This search looks for the biaxial strain in the (0001) plane that brings the maximum zone-centre phonon frequency without LO shift of MoSeS (P-6m2) to 448.3 cm⁻¹, within 0.6 cm⁻¹, using PBE+D3(BJ) in GPAW. We can run at -0.75, 0, +0.75 and +1.5 %, nothing in between.

Run one is at 0 % and gives 456.0 cm⁻¹.

Too high. With one point the direction is unknown, so the next run is at +0.75 %, giving 452.0 cm⁻¹.

By a straight line through the last two points, the target lies at about +1.44 %. The run at +1.5 %, the closest setting available, gives 447.9 cm⁻¹.

Target reached within the tolerance after three runs, so no further runs are needed.

All runs above, in order of execution:

```
strain (%)  max. phonon at Γ, no LO shift (cm⁻¹)
0                                          456.0
0.75                                       452.0
1.5                                        447.9
```